## Screening crystals that contain sulfur by their effective hole mass

Which of 11 crystals that contain sulfur has an effective hole mass of 0.743 mₑ, within 0.100 mₑ? To find out, we calculate the effective hole mass with PBEsol in GPAW 26.7.0, one candidate at a time.

The following table gives, for each candidate, the band gap found in earlier calculations.

```
candidate     structure  band gap (eV)
In2CdS4          spinel            1.2
Cd4TeSeS2         I-42m            0.6
TiSnS4              I-4            0.9
Al2CS              P3m1            1.5
Zn2GaAgS4        Pmn2_1            1.5
Li6Sb2Se3S3          P1            1.8
ZrZn2Cu4GeS8       Amm2            0.5
Na4CrSO8           Amm2            2.8
ZnCd4Se4S            Cm            0.6
Zn2BeS3            Imm2            2.9
Cs2S3            Cmc2_1            1.3
```

A useful guide here comes from earlier results for crystals that contain sulfur. In these, a larger band gap is mostly found together with a larger effective hole mass, and we chose candidates accordingly.

Our first choice is ZnCd4Se4S, with a calculated effective hole mass of 0.175 mₑ. This is too low, so we next take a crystal with a larger band gap: TiSnS4, whose band gap is 0.9 eV. It gives 0.766 mₑ. This crystal is therefore the one we set out to find, with 0.743 mₑ as the target, and no further candidates needed checking.